**Which biaxial strain in the (001) plane gives SiGeSnN4 (Cm) the wanted strain normal to the plane**

For SiGeSnN4 (Cm), we look for the biaxial strain in the (001) plane at which the strain normal to the plane equals −0.35 % to within 0.04 %. Each run uses PBEsol in VASP. Only the settings -1, -0.5, +0.5 and +1 % can be computed, and the search is restricted to them.

Starting from −0.5 %, the calculation returns 0.19 %.

The current result is too high, and a crystal that is stretched in a plane usually gets thinner across it. The search accordingly continues with +0.5 % and obtains −0.19 %.

Drawing a straight line through the last two points gives about +0.92 %. The nearest setting we can use, +1 %, yields −0.37 %.

This is within the tolerance, so the search stops here.